From 13 crystals that contain niobium, a crystal with a maximum zone-centre phonon frequency without LO shift of 737.76 cm⁻¹, within 20.00 cm⁻¹, was sought. Each candidate was calculated individually with PET-OMAD-S in UPET.

The table below gives the mean nearest-neighbour distance for each candidate, as obtained in previous calculations.

| candidate | mean nearest-neighbour distance (Å) |
|---|---|
| TiTaNb2C4 (I-4m2) | 2.187 |
| TiNb2Ru3 (P4/mmm) | 2.674 |
| TaNbRu2 (Heusler) | 2.718 |
| TaNbCN (Cm) | 2.221 |
| TaNbV2O10 (P4) | 1.732 |
| Hf3NbN4 (R-3m) | 2.226 |
| TaNbAs2 (R-3m) | 2.607 |
| TaNbSi4 (F222) | 2.548 |
| ZrNb2RuSi4 (Pm) | 2.514 |
| HfTaNb4N6 (Amm2) | 2.184 |
| NbMo4 (R-3m) | 2.652 |
| Nb6CN5 (C2/m) | 2.144 |
| Hf2Ta2NbC5 (Imm2) | 2.231 |

Among crystals that contain niobium, earlier results showed that the maximum zone-centre phonon frequency without LO shift was mostly lower where the mean nearest-neighbour distance was larger, and candidates were chosen accordingly. The search began with Hf2Ta2NbC5, which gave 648.95 cm⁻¹. As the last result was too low, the search moved to a smaller mean nearest-neighbour distance and took Nb6CN5 (2.144 Å), giving 744.13 cm⁻¹. This crystal was therefore the one sought, and the search ended.